Tuning the volume per atom of Si3SnO8 (Pmmm) by biaxial strain in the (001) plane

Using the chgnet package and CHGNet 0.3.0, a series of runs was performed on Si3SnO8 (Pmmm) to locate the biaxial strain in the (001) plane at which its volume per atom equals 9.46 Å³ within 0.03 Å³. The available settings are limited to -2, -1, 0, +1 and +2 %.

A first calculation at 0 % gives a value of 9.14 Å³. The result up to this point is too low. Given that stretching a crystal usually gives it more volume, the setting +2 % is taken next, and it gives 9.47 Å³. As this lies within the tolerance around the target value, 9.46 Å³, the search stops here after two runs. If the results are interpolated, the exact value of 9.46 Å³ is expected at about +1.94 %.